# Searching among crystals that contain gold for a particular transverse speed of sound

The task: find among 13 crystals that contain gold one whose transverse speed of sound is 1.38 km/s, within 0.10 km/s. I worked through the candidates one at a time with PBE in VASP.

For every candidate, the mean atomic mass is already known:

```
candidate,structure,mean atomic mass (u)
AuPd,P4/mmm,152
LaAu3,P4/mmm,182
Al5AuS8,F-43m,42
Ti3AuC,Pm-3m,71
Be5Au,F-43m,40
K4AgAuSb2,C2/m,88
ZnAlAu,half-Heusler,96
ScAuGe,half-Heusler,105
La2ZnAu,P4/mmm,135
CdAu,WC type,155
K4AgAuBi2,C2/m,110
AgAu7,Fm-3m,186
NaAuHg,P-6m2,140
```

In earlier results for crystals that contain gold, a higher mean atomic mass is mostly paired with a lower transverse speed of sound. I used that pattern to decide which candidate to try.

I started with Be5Au, which gives 4.11 km/s. That is too high, so next comes a crystal with a higher mean atomic mass: CdAu, with 155 u. It gives 1.14 km/s. Since the value is too low, I chose NaAuHg, with a mean atomic mass of 140 u, which is lower. The result is 0.97 km/s. That step with NaAuHg took me further from the target, which shows that the mean atomic mass is not everything. The search goes on. Since the value is too low, I chose K4AgAuBi2, with a mean atomic mass of 110 u, which is lower. The result is 1.22 km/s. The linear estimate from the last two results is a mean atomic mass of about 91 u. K4AgAuSb2, with 88 u, is nearest among those left and gives 1.43 km/s. This is the crystal I was looking for, and the search ends after five runs.